**Screening crystals of space group C2/m that contain oxygen for a chosen value of the band gap**

Calculations with HSE06 in the unnamed plane-wave code are used, one candidate at a time, to find which of 8 crystals of space group C2/m that contain oxygen has a band gap of 3.22 eV to within 0.20 eV. Structural relaxation had already been done with PBE, and the calculations use those structures. The following table gives the known mean atomic mass of every candidate.

```
candidate  mean atomic mass (u)
Cd3HgO4                   75.23
Mn2P2O7                   25.80
MnNiPd2O4                 48.81
CuCrO2                    36.88
FeNiPd2O4                 48.92
Sr4NbAlO8                 42.74
HfNb2WO8                  56.34
HfWO4                     71.05
```

Earlier results for crystals of space group C2/m that contain oxygen show that those with a higher mean atomic mass mostly have a smaller band gap. This guides the choice among the candidates. A first calculation for FeNiPd2O4 yields 0.00 eV. Next comes CuCrO2, chosen for its lower mean atomic mass of 36.88 u because the last result was too low, and it yields 3.19 eV. This crystal is therefore the one that was sought.